# Dependence of the mean nearest-neighbour distance of WSiC2 (R3m) on the thickness of a film with (11-20) faces

At what thickness of a film with (11-20) faces does the mean nearest-neighbour distance of WSiC2 (R3m) come to 1.8761 Å, within 0.0010 Å? To find out, calculations were run with PBE in Quantum ESPRESSO 7.5. Calculations are available only at the settings 4.7, 6.2, 7.8 and 9.3 Å.

At 7.8 Å, the first calculation yields 1.8967 Å. This is too high. A single run does not show which way the setting should move, so a second run is made at 9.3 Å. It gives 1.9051 Å. The value moved away from the target. The search therefore turns to the other side, and a run at 4.7 Å gives 1.8764 Å. That result is within the tolerance, and the search is complete after three runs.